### Biaxial strain in the (0001) plane required for a target mean nearest-neighbour distance of Li6In5Cd (P3m1)

Calculations with PBEsol in GPAW determine the biaxial strain in the (0001) plane at which the mean nearest-neighbour distance of Li6In5Cd (P3m1) comes to 2.8427 Å, within 0.0010 Å. The accessible settings are limited to -2.4, -1.6, -0.8 and 0 %.

Starting at -2.4 % gives 2.8324 Å. So far the value is too low, and stretching a crystal usually moves its atoms apart. This points to -1.6 %, which gives 2.8434 Å. The target 2.8427 Å is met within the tolerance, which ends the search after two runs.